## Dependence of the band gap of Na4SeS (P4/mmm) on biaxial strain in the (001) plane

For Na4SeS (P4/mmm), the aim is a band gap of 3.79 eV within 0.01 eV, reached by varying the biaxial strain in the (001) plane. The runs use PBE0@PBE in GPAW. The geometries used here come from an earlier relaxation with PBEsol. Calculations are available only at the settings -2, -1, 0, +1 and +2 %.

A first calculation at -1 % yields 3.91 eV.

The result lies above the target. Since one run alone does not indicate the direction, a second run follows at 0 %, giving 3.88 eV.

By a linear estimate through the last two points, the target lies at about +3.0 %. The next run therefore uses +2 % and gives 3.79 eV.

The target of 3.79 eV is thereby met within the tolerance, and the search ends after three runs.